**The lattice parameter c of H4C4NO (C2/c) as a function of pressure**

To determine the pressure that gives H4C4NO (C2/c) a lattice parameter c of 7.45 Å (within 0.01 Å), I performed calculations with r2SCAN+D4 in VASP. Calculations are available only at the following settings: 0, 1.5, 3 and 4.5 GPa.

The first run, at 0 GPa, gives 7.58 Å. It is known that pressure usually shortens the lattice parameters. With the current value too high, this points me towards 3 GPa, where the result is 7.45 Å. The result falls within the tolerance, and two runs were enough to reach it.